# Picking one of the point defects in crystals that contain germanium by its defect formation energy

We have 12 point defects in crystals that contain germanium to choose from. We want one with a defect formation energy of 2.196 eV, give or take 0.200 eV. Each candidate is calculated in turn with PBEsol in GPAW.

First, the maximum shift of a host atom of every candidate. Earlier calculations give these values:

| candidate | crystal structure | defect | max. shift of a host atom (Å) |
|---|---|---|---|
| SiGeN2O | Cm | Si-on-Ge antisite, cell of 30 atoms | 0.19 |
| Si3Ge5 | P3m1 | Ge vacancy (site 3 of 5), cell of 31 atoms | 0.38 |
| Si5Ge3 | Pm | Xe interstitial, cell of 33 atoms | 1.64 |
| Si5Ge2C3 | Imm2 | Ge-on-Si antisite (site 3 of 3), cell of 30 atoms | 0.08 |
| GeTe | rock salt | Te-on-Ge antisite, cell of 32 atoms | 0.11 |
| Si8Ge7C | C2 | Si-on-Ge antisite (site 2 of 4), cell of 32 atoms | 0.05 |
| Si2Ge3Sn | I-4m2 | Si vacancy, cell of 29 atoms | 0.61 |
| Si2Ge | I-4m2 | Ge vacancy, cell of 29 atoms | 0.55 |
| Si3Ge4Sn | Pmm2 | Ge vacancy (next to 2 Si and 2 Sn), cell of 31 atoms | 0.56 |
| Si3GeC2 | Pmm2 | Si vacancy (site 2 of 4), cell of 23 atoms | 0.41 |
| SiGe2C | Cm | Ge vacancy (next to 4 Ge), cell of 31 atoms | 0.46 |
| Ge7C | P-43m | C vacancy, cell of 31 atoms | 0.21 |

Earlier results for point defects in crystals that contain germanium link the two properties: a larger maximum shift of a host atom mostly comes with a higher defect formation energy. This holds for point defects in crystals that contain germanium, and we use it to guide the choice.

1. We start with the Te-on-Ge antisite in GeTe. The result is 1.131 eV.
2. Too low. The next candidate should have a larger maximum shift of a host atom. We choose the Ge vacancy in Si3Ge5, whose maximum shift of a host atom is 0.38 Å, and get 2.242 eV.

This is the crystal we were looking for.